This section searches 10 crystals that contain molybdenum for one with a Fermi velocity of 7.7 ×10⁵ m/s. A deviation of 0.2 ×10⁵ m/s is allowed. Each candidate is calculated separately with optB86b-vdW in VASP. The crystal structures had been relaxed with PBEsol before these calculations.

The mean atomic mass does not need to be calculated. The table lists it for every candidate.

```
candidate     structure  mean atomic mass (u)
TaMo2              Fmmm                 124.3
CoMoSi     half-Heusler                  61.0
WMo2               Fmmm                 125.2
HfMoN2            P-6m2                  75.6
TaMoN2            P-3m1                  76.2
TaNbMo2         Heusler                 116.4
NaMoSO              R3m                  41.7
WMo                Cmmm                 139.9
TiMoC              P3m1                  51.9
CrMo               Cmmm                  74.0
```

We use a trend to guide the search. For crystals that contain molybdenum, earlier results link a higher mean atomic mass to a higher Fermi velocity in most cases.

1. The first crystal to be calculated is HfMoN2. It gives 2.4 ×10⁵ m/s.
2. Since the value is too low, the search moves to a higher mean atomic mass. The next candidate is WMo, with 139.9 u. It gives 7.8 ×10⁵ m/s.

This crystal meets the target. No further candidates need to be checked.